### CaF2 (fluorite): matching a target mean nearest-neighbour distance by varying the shear strain between [110] and [001]

The task was to set the shear strain between [110] and [001] so that CaF2 (fluorite) had a mean nearest-neighbour distance of 2.346 Å, within 0.002 Å. Calculations with r2SCAN in VASP answered it. The answer had to come from runs at 0, +1.12, +2.25 and +3.38 %. Those were the only settings allowed.

At 0 %, the first run gave 2.361 Å. The first run had used the setting at one end of the range. Its result was too high. Only settings on one side were left. The next was +2.25 %. It gave 2.343 Å. One result at 0 % was on one side and one at +2.25 % on the other. We ran at +1.12 %, between them, and got 2.352 Å. Results for the neighbouring settings +1.12 % and +2.25 % bracketed the target of 2.346 Å. Neither was close enough. The best was +2.25 %, with 2.343 Å. A straight line between the two results hit the target at about +1.9 %. No setting was found.